The pressure is sought at which the volume per atom of Ga2In3BN6 (P3m1) comes to 12.76 Å³ (tolerance 0.04 Å³). Method: GFN1-xTB in tblite 0.8.0. The available settings are 0, 2.5, 5 and 7.5 GPa, and no others.

The run at 0 GPa comes out at 13.67 Å³. The value is too high. Since pressure lowers the volume per atom, the next setting is 5 GPa, which gives 13.04 Å³. A straight line through the last two runs reaches the target near 7.2 GPa. The nearest available setting, 7.5 GPa, gives 12.78 Å³. This matches 12.76 Å³ within the tolerance. The search ends after three runs.